The target is an ionisation energy of 5.65 eV for WMoS4 (single layer), with a tolerance of 0.01 eV. The setting to be varied is the strain along the line at right angles to a shortest lattice vector under uniaxial stress. All runs use PBE in CP2K 2026.2. Runs are possible at 0, +1.5, +3 and +4.5 %, and at no other setting.

A first calculation at 0 % yields 5.70 eV. The value from the first run is too high. That run used the outermost setting, so nothing lies further in that direction. We therefore turn to +1.5 %, and obtain 5.66 eV. That value falls within the tolerance, and the search stops here.